For ZrS2 (CdI2 type), the number of layers is varied until the minimum direct gap comes within 0.01 eV of 2.56 eV. All runs use HSE06 in Quantum ESPRESSO. All calculations start from structures that had been relaxed with r2SCAN+D3(BJ). Runs are available only at 1, 2, 3 and 5 layers.

The first run, at 3 layers, gives 2.53 eV. Too low. A single run cannot show the direction, so 1 layer is tried next. It gives 2.60 eV. The target lies between the results at 1 layer and 3 layers. The next run is at 2 layers, between the two. It gives 2.56 eV. This lies close enough to the target of 2.56 eV. The search stops after three runs.